Which of these 11 crystals that contain tellurium has a minimum direct gap of 1.10 eV, within 0.04 eV? To find out, I calculate the minimum direct gap for one candidate at a time with PBEsol in SIESTA 5.4.2. We already know the mean atomic mass of all the candidates. They are listed here:

```
candidate           mean atomic mass (u)
Zn3TeS2 (I-4m2)                       65
Mg2AlAuTe4 (I-42m)                    98
ZnPbTeSe (R3m)                       120
HgZnTe2 (P-4m2)                      130
Mg4Hg2Te4SeS (C2)                     93
Zn3Te2Se (Imm2)                       88
ZnCdHg2Te4 (P-42m)                   136
NbCu3Te2S2 (Cmm2)                     75
Ge4SnTe5 (Cm)                        105
Na2CdSnTe4 (I-42m)                    98
Cd4TeSe3 (Cm)                        102
```

In earlier results for crystals that contain tellurium, the ones with a higher mean atomic mass were mostly the ones whose minimum direct gap was smaller, and that guided the order of the search.

The first calculation, for Cd4TeSe3, gave 0.48 eV. Since the result is below the target, I moved to a lower mean atomic mass and took NbCu3Te2S2 (75 u), which gave 1.39 eV. The linear estimate from the last two results is a mean atomic mass of about 84 u. The remaining candidate nearest to that is Zn3Te2Se, at 88 u, and it gave 1.23 eV. Since the result is above the target, I moved to a higher mean atomic mass and took Mg4Hg2Te4SeS (93 u), which gave 1.13 eV. Since that is close enough to 1.10 eV, this crystal is the one the search was meant to find, and the search ends after four runs.